Goal: find among 10 crystals of space group Cmmm one with a net spin moment per atom of 0.98 μB within 0.03 μB. Candidates are calculated one after another using LDA in GPAW 26.7.0. Geometry relaxation was done separately, using PBEsol. The following table gives the density of states near the Fermi level of each candidate. All values come from earlier calculations.

| candidate | DOS within 0.2 eV of the Fermi level (states/eV per atom) |
|---|---|
| FeCo | 1.119 |
| NbVSe4 | 0.750 |
| HfVSe4 | 0.672 |
| AlFe2B2 | 0.644 |
| MnNi5Pt2 | 1.536 |
| MnPd5 | 1.252 |
| MnCo2Pt5 | 1.199 |
| MnCuF4 | 0.438 |
| MnPt5 | 1.129 |
| MnNi5 | 1.364 |

The search relies on earlier results for crystals of space group Cmmm. In these, the net spin moment per atom is mostly larger where the density of states near the Fermi level is higher. Starting candidate: HfVSe4, with 0.17 μB. The value is too low, so the search moves to a higher density of states near the Fermi level. MnCo2Pt5 has 1.199 states/eV per atom, and its result is 1.00 μB. The target was 0.98 μB. This crystal meets it. No further candidates are needed.